## Steering the minimum direct gap of ZrHfO4 (Pc) with the biaxial strain in the (010) plane

The minimum direct gap of ZrHfO4 (Pc) should come to 4.144 eV, within 0.010 eV. The question is which biaxial strain in the (010) plane achieves this, and PBEsol calculations in VASP settle it. Runs were possible at a fixed set of values, namely -1, 0, +1 and +2 %.

A first run at 0 % returns 4.220 eV.

The value is too high. One run cannot tell us the direction, so we try +1 % next. The result is 4.150 eV.

It lies within the tolerance of the target. No further run is needed.